# The biaxial strain in the (0001) plane at which Hg2TeS (P3m1) attains a prescribed density

At which biaxial strain in the (0001) plane does the density of Hg2TeS (P3m1) come to 8.19 g/cm³, within a tolerance of 0.01 g/cm³? Calculations with LDA, carried out in VASP, are used to answer this. Runs were possible at -2, -1, 0 and +1 % only, and the discussion below is confined to these settings.

A first run is made at 0 %, yielding 8.02 g/cm³. At -2 %, the calculation gives 8.19 g/cm³. This setting was selected because the preceding value was too low and because stretching a crystal usually lowers its density. The result agrees with the target of 8.19 g/cm³ to within the tolerance, so no further runs are required.